At which strain along [0001] under uniaxial stress does the density of CaLa2HfZn4 (R-3m) reach 6.65 g/cm³, to within 0.01 g/cm³? Calculations with PBE in SIESTA are used to find out. The choice of settings is limited to -1, 0, +1 and +2 %, and no further values can be calculated.

We begin at 0 %, which gives 6.68 g/cm³. So far the result is too high. Given that stretching a crystal usually lowers its density, the setting on the side indicated is +1 %, and it yields 6.64 g/cm³. That is close enough to the target to count, and the search ends here. If we interpolate between the runs, the value of exactly 6.65 g/cm³ corresponds to about +0.75 %.